Target: a volume per atom of 8.15 Å³ ± 1.00 Å³. Candidates: 12 crystals with the rutile structure. Method: rev-vdW-DF2, VASP 6.6.1, one candidate per run.

Known mean atomic mass of the candidates:

| candidate | mean atomic mass (u) |
|---|---|
| SrBr2 | 82 |
| SeI2 | 111 |
| WO2 | 72 |
| TeI2 | 127 |
| SiO2 | 20 |
| SiS2 | 31 |
| SI2 | 95 |
| MnBr2 | 72 |
| SiSe2 | 62 |
| TiH2 | 17 |
| MgC2 | 16 |
| CuO2 | 32 |

The choice is guided by earlier results for crystals with the rutile structure: in most of them, a higher mean atomic mass is accompanied by a larger volume per atom.

First to be calculated is TeI2, with 47.17 Å³. Since the value lies above the target, SiO2 is chosen for its lower mean atomic mass of 20 u. Its result is 7.94 Å³. That identifies the crystal in question, and the search stops here.